This section describes how I searched 11 crystals that contain cobalt for a mean nearest-neighbour distance of 2.606 Å (within 0.030 Å), computing the mean nearest-neighbour distance for each candidate in turn with PET-OMat-S in UPET.

Each candidate's mean atomic mass is known in advance, as shown in the table below.

```
candidate    structure  mean atomic mass (u)
Fe2Co3Ni2Pt        R3m                    75
FeCoB2            Imma                    34
LaCo2Ge2        I4/mmm                    80
Co7Cu           P4/mmm                    60
NdCo2Ge2        I4/mmm                    81
Co3Pd3Sn2         R-3m                    92
Fe4CoPd5        P4/mmm                    81
Co5Ag6Au          P3m1                    95
ZrCo6SiGe5        P6mm                    64
CoRuB2           I-4m2                    45
MnFe2Co3        P4/mmm                    57
```

Among crystals that contain cobalt, a higher mean atomic mass has mostly gone with a larger mean nearest-neighbour distance in earlier results, and I chose candidates accordingly. Starting with ZrCo6SiGe5, I obtain 2.443 Å. Since the result falls short of the target, the next candidate has a higher mean atomic mass. I took Fe2Co3Ni2Pt (75 u) and obtained 2.480 Å. The value is below the target. Moving to a higher mean atomic mass, I calculated NdCo2Ge2, whose mean atomic mass is 81 u, and found 2.512 Å. Because this is too low, I picked Co3Pd3Sn2 next, with a higher mean atomic mass (92 u). The calculation yields 2.591 Å. That is within the tolerance of the target, and I stopped the search at this crystal.